Screening crystals of three elements for a target mean nearest-neighbour distance

We look for a crystal with a mean nearest-neighbour distance of 2.0371 Å, within 0.0200 Å, among 10 crystals of three elements. Each candidate is calculated separately with PBE, using VASP.

The mean atomic mass of each candidate is known beforehand and appears in the table below.

\begin{tabular}{lrr}
\hline
candidate & structure & mean atomic mass (u) \\
\hline
CsGeCl3 & cubic perovskite & 62.4 \\
SnSiO4 & Fmmm & 35.1 \\
ZrFe2Si2 & I4/mmm & 51.8 \\
Sc5Ga2N7 & R-3m & 33.0 \\
MnAg7As4 & P-42m & 92.5 \\
YGaN2 & P3m1 & 46.7 \\
TlCuO & Cmme & 94.6 \\
Mn4SbAs3 & P-6m2 & 70.8 \\
La3NbO7 & Cmmm & 56.5 \\
VCrO3 & R-3 & 30.2 \\
\hline
\end{tabular}

Previous work on crystals of three elements indicates that a higher mean atomic mass usually accompanies a larger mean nearest-neighbour distance. This relation helps decide which candidate to try next. For Mn4SbAs3, the first candidate, the result is 2.5564 Å. To bring the value down toward the target, we move to a lower mean atomic mass with SnSiO4, whose mean atomic mass is 35.1 u. Its result is 1.7212 Å. Joining the last two results with a straight line points to a mean atomic mass of about 48.6 u. Among those still untried, YGaN2 (46.7 u) is nearest, and its result is 2.0437 Å. That value is close enough to the target of 2.0371 Å, so this crystal is the one sought.